### Tuning the volume per atom of In2SiGeO7 (Cm) by biaxial strain in the (100) plane

Target: a volume per atom of 12.576 Å³ for In2SiGeO7 (Cm), within 0.020 Å³. Calculations with PBEsol in VASP search over biaxial strain in the (100) plane. Available settings for runs: -1.6, -0.8, 0, +0.8 and +1.6 %, and none in between.

At 0 %, the result is 12.478 Å³.

The current value is too low. As stretching a crystal usually gives it more volume, the search steps to +0.8 % and obtains 12.567 Å³. This is within tolerance of the target, 12.576 Å³, and the search ends after two runs.